The search covers 13 crystals that contain indium, looking for a minimum direct gap of 0.99 eV within 0.03 eV, and each candidate is calculated individually with PBE in FLEUR MaX-R8.1. The geometries used here come from an earlier relaxation with PBE+D3(BJ).

Below are the candidates together with their mean atomic mass, which is known already.

| candidate | mean atomic mass (u) |
|---|---|
| InTe (P-6m2) | 121.2 |
| GaInS2 (P-6m2) | 62.2 |
| GaIn3Se3S (P3m1) | 85.4 |
| GaIn2Se3 (C2/m) | 89.4 |
| InSe (P-6m2) | 96.9 |
| ScInTeSe2 (R3m) | 89.1 |
| In2SeS (P-3m1) | 85.2 |
| AlInS3 (Cm) | 47.6 |
| LiInNCl (R3m) | 42.8 |
| In2SeS (R3m) | 85.2 |
| InCuBr4 (C2/m) | 83.0 |
| GaInSe2 (P6_3mc) | 85.6 |
| GaInSe2 (P-6m2) | 85.6 |

In earlier results for crystals that contain indium, those with a higher mean atomic mass have mostly had a smaller minimum direct gap, and this guides the choice here.

1. Starting with AlInS3, the calculation gives 1.94 eV.
2. Being too high, this calls for a candidate with a mean atomic mass that is higher. ScInTeSe2, at 89.1 u, gives 0.80 eV.
3. A straight line through the last two results puts the target at a mean atomic mass of about 82.2 u. Of the remaining candidates, InCuBr4 comes closest at 83.0 u, and it gives 0.43 eV.
4. This is a step away from the target for InCuBr4, which the rule of thumb did not predict, so the mean atomic mass is not the whole story. The search continues with the remaining candidates. As the result lies below the target, the search continues with GaInS2, where the mean atomic mass is lower at 62.2 u, and obtains 0.99 eV.

That matches the target of 0.99 eV, and the search ends after four runs.